## Screening films that contain strontium for a specified band gap

Sought: one of 10 films that contain strontium with a band gap of 3.6 eV, within 0.1 eV. Candidates are calculated one at a time with PBE in Quantum ESPRESSO 7.5.

Earlier calculations give the mean nearest-neighbour distance for each candidate, as follows.

```
candidate,crystal structure,film,mean nearest-neighbour distance (Å)
SrCaTeS(11-20),R3m,8.8 Å,2.86
Sr2TiSnO6(100),I4/m,8.5 Å,2.05
SrAl2Si2(10-11),P-3m1,13.1 Å,2.62
SrSi2(110),I4_1/amd,4.7 Å,2.62
SrS(001),–,"12 Å, Sr at the surface",2.99
Sr2MgB2O6(100),C2/m,8.0 Å,1.67
SrCdGeTe4(100),P-42m,4.2 Å,2.77
SrCO3(001),Pnma,17.0 Å,1.55
SrLaBi(100),I4/mmm,7.3 Å,3.40
SrMoO4(001),I4_1/a,12.2 Å,1.92
```

Among films that contain strontium, those with a larger mean nearest-neighbour distance have mostly had a smaller band gap in earlier results, and the search uses this.

First candidate: Sr2TiSnO6(100). Its band gap comes out as 2.4 eV.

The result lies below the target, so SrCO3(001) is tried next, as its mean nearest-neighbour distance is smaller (1.55 Å). It gives 3.5 eV.

The result is within the tolerance. This crystal is the one sought, found after two runs.